Calculations with PET-OMat-S+D3(BJ) in UPET are used to find the strain along [111] under uniaxial stress at which InP (zinc blende) has a volume per atom of 25.842 Å³, within 0.030 Å³. Only the settings -2, -1, 0, +1 and +2 % are available for runs.

At 0 %, a value of 25.568 Å³ is obtained in the first run. The value obtained so far is too low. Since stretching a crystal usually gives it more volume, +1 % was run next, and 25.700 Å³ was obtained. A straight line through the last two runs reaches the target at about +2.1 %. The nearest available setting, +2 %, gives 25.841 Å³. The result is close enough to 25.842 Å³, so the search is ended. In total, three runs were made.